# Selecting from crystals of four elements by minimum direct gap

Target: minimum direct gap of 4.45 eV ± 0.10 eV among 13 crystals of four elements. Candidates are calculated one by one with PBEsol+U in VASP. The crystal structures had been relaxed with PBEsol before these calculations.

Known mean atomic mass of each candidate:

```
candidate           mean atomic mass (u)
Mg3Zn2CdO6 (Cm)                       34
MgZnHgTe3 (Imm2)                     112
Zn2AlGa3O8 (R-3m)                     35
CaCdC2O6 (R-3)                        27
Zr2HfTiO8 (P-42m)                     45
Y2AsPO8 (I-42d)                       34
Sr2ZrTiO6 (P4/mmm)                    41
Sr2TiSnO6 (I4/m)                      44
TiSnPb2O6 (P4/mmm)                    68
CuAuRe2O8 (I-4)                       63
Cu2Ag2TeO6 (C2/m)                     51
InCuSn2P4 (I-4)                       67
TiSnPb2O6 (R3m)                       68
```

Among crystals of four elements, a higher mean atomic mass has mostly gone with a smaller minimum direct gap in earlier results. The search uses this to pick candidates.

The search starts at Cu2Ag2TeO6, which gives a minimum direct gap of 0.96 eV. Too low, so a crystal with a lower mean atomic mass is next: CaCdC2O6 (mean atomic mass 27 u). It gives 4.40 eV. This crystal meets the target within the tolerance. The search stops here.